The search concerns 10 crystals that contain arsenic, of which one with a minimum direct gap of 1.12 eV (within 0.06 eV) is wanted. Each minimum direct gap is calculated separately with r2SCAN in GPAW. Structures relaxed previously with PBE were used for these calculations. The mean atomic mass of each candidate is already known and is listed below.

| candidate | mean atomic mass (u) |
|---|---|
| GaBAs2 (R3m) | 57.59 |
| Ga5SbAs4 (Cm) | 77.01 |
| AlInAs2 (R3m) | 72.91 |
| Al2GaAsP2 (Cm) | 43.43 |
| AlGaInAs3 (Imm2) | 72.72 |
| AlIn2As3 (P3m1) | 80.23 |
| Al2GaBAs4 (Pm) | 54.27 |
| BaCa2AsP (P4mm) | 64.68 |
| RuAsP (Pmn2_1) | 68.99 |
| Li2TaAsO6 (P4/m) | 36.57 |

Earlier results for crystals that contain arsenic show that a higher mean atomic mass mostly goes with a smaller minimum direct gap. This is used to guide the choice. For Al2GaAsP2, taken first, the minimum direct gap is found to be 1.95 eV. As the value is too high, GaBAs2 is calculated next, its mean atomic mass being higher at 57.59 u. The result is 0.41 eV. A mean atomic mass of about 51.06 u is estimated for the target by a straight line through the last two points. Al2GaBAs4, with 54.27 u, comes nearest and yields 0.70 eV. The search was stopped after three runs. A mean atomic mass between 43.43 u and 54.27 u is indicated for the wanted crystal, but none of the remaining candidates lies in that interval. The nearest value, 0.70 eV, was found for Al2GaBAs4.